## Locating a desired volume per atom among crystals of space group C2

To find a crystal among 15 crystals of space group C2 with a volume per atom of 13.92 Å³ to within 0.20 Å³, sequential PBE+U calculations were carried out in VASP 6.6.1.

Each candidate is listed below together with its known mean atomic mass.

```
candidate     mean atomic mass (u)
Li5Mn2Ni5O12                  26.3
Zn3Ni9O16                     35.0
Li5CrSi2O8                    16.9
Na2Li4V2O7                    19.2
CaCo2Sb2O7                    42.8
Ca6Y2Cr4O15                   32.1
Rb2VMo3O12                    39.0
Li4Mn2Ag2O7                   31.0
BaFeCoF7                      38.5
Na2Li4Cr2O7                   19.3
Mn3NiAs2O9                    34.5
CrSb6P2O16                    44.0
MnMoBiO6                      50.7
V2FeO3F6                      26.6
Zn2CrP2O9                     27.8
```

Candidates were chosen according to earlier findings for crystals of space group C2, in which a higher mean atomic mass mostly accompanied a larger volume per atom.

For Ca6Y2Cr4O15, calculated first, the volume per atom came out as 13.67 Å³.

The result fell short of the target, so a candidate with a higher mean atomic mass was calculated next. For Mn3NiAs2O9, with 34.5 u, the result was 13.14 Å³.

The result for Mn3NiAs2O9 moved away from the target, contrary to the rule of thumb, so the mean atomic mass did not determine the outcome alone. The search continued. Since the value fell short of the target, the next candidate was chosen with a higher mean atomic mass. The calculation for BaFeCoF7 (38.5 u) yielded 13.87 Å³.

The result met the target of 13.92 Å³ within the tolerance, and this crystal was taken as the one sought.